Exercise: at which pressure does the lattice parameter a of La2NiSiS6 (P4/mmm) reach 4.4044 Å, within 0.0090 Å? Calculations with r2SCAN in the unnamed plane-wave code answer this. The search is restricted to 0, 5, 10 and 15 GPa, since no other settings can be run.

We begin at 0 GPa and obtain 4.5877 Å. With the value too high and given that pressure usually shortens the lattice parameters, the search moves to 5 GPa. Result: 4.5171 Å. Drawing a straight line through the last two points puts the target near 13.0 GPa. We run the nearest setting, 15 GPa, and get 4.4079 Å. The result meets the target 4.4044 Å within the tolerance, so no further run is needed.